For SrAl2InSb (P3m1), which share of In replaced by Cd gives a volume per atom of 27.487 Å³? Within 0.030 Å³ is close enough. Calculations with PBEsol in VASP 6.6.1 will tell. Bear in mind that the runs are limited to 0, 33.3, 66.7 and 100 %.

To begin, we take 0 %. This yields 27.642 Å³. Starting at an extreme setting gave a value that was too high. Only one direction is now open. The next run uses 66.7 % and returns 27.376 Å³. Fit a straight line to the last two points. It meets the target at about 39 %. So the next run is at 33.3 %, the nearest setting, and gives 27.549 Å³. We stop here with no setting found. Between the neighbours 33.3 % and 66.7 %, the results straddle 27.487 Å³. Neither is within the tolerance. 33.3 % is nearest, giving 27.549 Å³. A straight line through both results hits the target at around 45 %.